Selecting among films that contain fluorine by surface energy

The aim is to find, among 13 films that contain fluorine, one whose surface energy equals 1.170 J/m² within 0.040 J/m². Candidates are calculated one at a time with PBEsol, using Quantum ESPRESSO 7.5.

Earlier calculations give the mean nearest-neighbour distance for every candidate, as listed in the following table.

<table>
<tr><th>candidate</th><th>crystal structure</th><th>film</th><th>mean nearest-neighbour distance (Å)</th></tr>
<tr><td>NaF(001)</td><td>rock salt</td><td>6.9 Å</td><td>2.32</td></tr>
<tr><td>Li2MnO2F(010)</td><td>Cc</td><td>8.7 Å</td><td>1.88</td></tr>
<tr><td>PdF2(001)</td><td>rutile</td><td>5.2 Å</td><td>1.97</td></tr>
<tr><td>CdF2(111)</td><td>fluorite</td><td>15.6 Å</td><td>2.33</td></tr>
<tr><td>BaSrI2F2(11-20)</td><td>R-3m</td><td>4.3 Å</td><td>2.80</td></tr>
<tr><td>MgFeF4(100)</td><td>Cmmm</td><td>10.0 Å</td><td>1.98</td></tr>
<tr><td>CsF(110)</td><td>rock salt</td><td>12.6 Å</td><td>2.84</td></tr>
<tr><td>ZrNF(110)</td><td>half-Heusler</td><td>9.1 Å</td><td>2.14</td></tr>
<tr><td>Ba2Mn2Se2OF2(100)</td><td>I4/mmm</td><td>8.5 Å</td><td>2.36</td></tr>
<tr><td>K2MnF4(001)</td><td>I4/mmm</td><td>19.7 Å</td><td>2.24</td></tr>
<tr><td>MgZnNF(11-20)</td><td>P-6m2</td><td>5.3 Å</td><td>1.96</td></tr>
<tr><td>KF(001)</td><td>rock salt</td><td>16.0 Å</td><td>2.63</td></tr>
<tr><td>CaHgI2F2(11-20)</td><td>R-3m</td><td>5.9 Å</td><td>2.40</td></tr>
</table>

Earlier results for films that contain fluorine link a larger mean nearest-neighbour distance to a lower surface energy in most cases, and the candidates are chosen accordingly.

CdF2(111) is calculated first and gives a surface energy of 0.392 J/m². Since the result falls short of the target, the next candidate has a smaller mean nearest-neighbour distance. This is Li2MnO2F(010) (1.88 Å), which gives 1.177 J/m². This crystal is therefore the one sought, found after two runs.